This search covers 13 crystals that contain tantalum. The target is a mean nearest-neighbour distance of 2.188 Å, with a tolerance of 0.020 Å, and I calculate the candidates singly with mBEEF in VASP 6.6.1. The following table lists the known mean atomic mass for each candidate.

| candidate | structure | mean atomic mass (u) |
|---|---|---|
| Zr2TiTaN2 | Amm2 | 73.2 |
| TaNbBi2O8 | P2 | 68.3 |
| TaNbWC3 | P3m1 | 82.3 |
| Ta2Al3Rh | P6_3/mmc | 91.0 |
| TiTaW2 | Heusler | 149.1 |
| Ta2Al3Ir | P6_3/mmc | 105.8 |
| TaPd | P4/nmm | 143.7 |
| TaGe | zinc blende | 126.8 |
| TaP | I4_1md | 106.0 |
| TaCo2Ru | P4/mmm | 100.0 |
| Hf6Ta | I4/mmm | 178.8 |
| Ta2Al3Pt | P6_3/mmc | 106.3 |
| ZrHf2TaN4 | P3m1 | 85.6 |

Earlier results for crystals that contain tantalum show that those with a higher mean atomic mass mostly have a larger mean nearest-neighbour distance, and I used this to guide my choice.

The first calculation, for Zr2TiTaN2, gives 2.142 Å. The value is below the target. I therefore chose TaNbWC3, with its higher mean atomic mass of 82.3 u, and got 2.191 Å. This crystal meets the target of 2.188 Å, and I stopped the search here.